**Mean nearest-neighbour distance across crystals of space group C2: finding a suitable candidate**

Using PBE+D3(BJ) in the unnamed code, we calculate the mean nearest-neighbour distance of 11 crystals of space group C2 one by one until we find a value within 0.020 Å of 2.147 Å. For each candidate the mean atomic mass is known in advance. The values are as follows.

```
candidate   mean atomic mass (u)
PtSeS                     102.04
Te11Se                    123.55
KLiH2O2                    13.34
NbI2O                      90.68
SeS2                       47.70
MgTiP2Te6                  89.97
MgTiP2Se6                  60.79
LuYCl6                     59.57
Li3Al2GaS6                 28.07
Se2S                       63.33
SeS5                       39.88
```

Among crystals of space group C2, a higher mean atomic mass has mostly gone with a larger mean nearest-neighbour distance in earlier results, and this guides which candidate to try next.

1. The calculation for MgTiP2Se6, our first candidate, returns 2.329 Å.
2. To bring the value down toward the target, we try a lower mean atomic mass. SeS5, at 39.88 u, gives 2.112 Å.
3. The last two results, joined by a straight line, indicate a mean atomic mass of about 43.25 u. The next candidate is therefore SeS2, whose mean atomic mass of 47.70 u is closest, and the calculation gives 2.141 Å.

This crystal meets the target of 2.147 Å within the tolerance, so it is the one we were looking for, found after three runs.